The aim here is to find the pressure at which ZrHfSnO6 (P3m1) has a minimum direct gap of 3.27 eV, give or take 0.01 eV, using calculations with PBE in CP2K. The calculations can only be run at a fixed set of settings, however: 0, 5, 10 and 15 GPa.

A first calculation at 0 GPa comes out at 3.02 eV. The search began at an extreme setting, and the result came out too low. That leaves settings on one side only. Trying 10 GPa next gives 3.19 eV. Drawing a straight line through the two most recent results puts the target near 14.7 GPa. We run at 15 GPa, the closest setting on offer, and get 3.26 eV. Close enough to the target of 3.27 eV, that result ends the search.